# Matching a required mean nearest-neighbour distance within crystals that contain gallium

A mean nearest-neighbour distance of 1.905 Å, to within 0.030 Å, is sought among 14 crystals that contain gallium. One candidate at a time is calculated with PBEsol in VASP 6.6.1. The following table gives the mean atomic mass, already known, for every candidate.

| candidate | structure | mean atomic mass (u) |
|---|---|---|
| Sc2GaCu3O6 | C2/m | 37.2 |
| AlGa5P6 | Pm | 46.8 |
| AlGaCu2O4 | Imm2 | 36.0 |
| Al2Ga4As3P3 | C2 | 54.2 |
| Ga3In2As2P3 | R3m | 68.2 |
| GaOs3 | Fm-3m | 160.1 |
| AlGaO3 | R-3c | 28.9 |
| GaIn4Sb3As2 | Cm | 104.4 |
| Y2Sc2GaN5 | R3m | 40.7 |
| YGaInN3 | C2/m | 52.6 |
| Mg4Ga2Ag2Se3S5 | P1 | 53.1 |
| YAlGaN3 | C2/m | 37.9 |
| HfGaN2F | P-6m2 | 59.0 |
| Ga3InAs4 | P3m1 | 78.0 |

For crystals that contain gallium, a larger mean nearest-neighbour distance has mostly been found together with a higher mean atomic mass in earlier results, and candidates are chosen on this basis. A first calculation is made for Y2Sc2GaN5, giving 2.274 Å. Since the result is too high, a lower mean atomic mass is required. The candidate AlGaO3 (28.9 u) gives 1.843 Å. A straight line through the last two results puts the target at a mean atomic mass of about 30.6 u. Of the candidates left, AlGaCu2O4 comes nearest, at 36.0 u. It gives 1.873 Å. Since the result is too low, a higher mean atomic mass is required. The candidate YAlGaN3 (37.9 u) gives 2.072 Å. As the value lies above the target, Sc2GaCu3O6 is selected, having a lower mean atomic mass of 37.2 u. It gives 1.887 Å. This crystal is accordingly taken as the one that was looked for, and no further crystals are examined.